Minimum direct gap of LaYH6O6 (P-6) as a function of biaxial strain in the (0001) plane

The aim is to find the biaxial strain in the (0001) plane for which LaYH6O6 (P-6) has a minimum direct gap of 3.955 eV, with a tolerance of 0.005 eV. Each run is a calculation with PBE in CP2K. The atomic positions and cell shapes were taken from a prior relaxation with r2SCAN. Calculations are available only at the following settings: -2.4, -1.2, 0, +1.2 and +2.4 %.

Starting at 0 %, we obtain 3.917 eV.
That is too low, and one run alone does not show which way to go, so a second run is made at +1.2 %. It gives 3.898 eV.
From a linear estimate based on the last two runs, the target should lie at about -2.4 %. Running at -2.4 %, the closest available setting, gives 3.968 eV.
A linear estimate from the last two runs puts the target near -1.7 %. We use the closest available setting, -1.2 %, and get 3.941 eV.
The search ends without a match. Between -2.4 % and -1.2 % the result crosses 3.955 eV, yet both miss the tolerance. -2.4 % comes closest, giving 3.968 eV. By linear interpolation, the target would be reached near -1.8 %.